Searching crystals of space group P4/mmm for a wanted volume per atom

Problem: which of 10 crystals of space group P4/mmm has a volume per atom of 13.94 Å³, within 0.50 Å³? The volume per atom is calculated with LDA in GPAW 26.7.0, one candidate at a time.

The table gives the known mean atomic mass of the candidates:

```
candidate  mean atomic mass (u)
AlPt                        111
LaPbB12                      34
NiCu2Ag                      73
CoRh                         81
TeSe3                        91
AgPb                        158
Pb2SeS                      131
HfZn6W                       94
K2TaNbSe6                    83
BaSrPb2O6                    74
```

Earlier results for crystals of space group P4/mmm show that those with a higher mean atomic mass mostly have a larger volume per atom. This guides the choice of the next candidate.

The first candidate is CoRh, with a volume per atom of 11.55 Å³. Below the target: a higher mean atomic mass is needed, and HfZn6W, at 94 u, gives 14.10 Å³. The search therefore ends here, after two runs, with the crystal that reaches 13.94 Å³.